At which pressure does the Poisson's ratio of Ca (fcc) come to 0.342, within 0.003? This is answered by PBEsol calculations carried out in VASP. Only 0, 1.5, 3 and 6 GPa are supported as settings for new runs.

Starting at 0 GPa, the result is 0.305. With the end of the range already tried and found too low, the remaining settings all lay on one side. Of these, 3 GPa was chosen next. It gave 0.358. The linear estimate based on the last two runs is 2.1 GPa. Taking the nearest available setting, 1.5 GPa, yields 0.340. With this, 0.342 is matched within the tolerance after three runs, and the search is closed.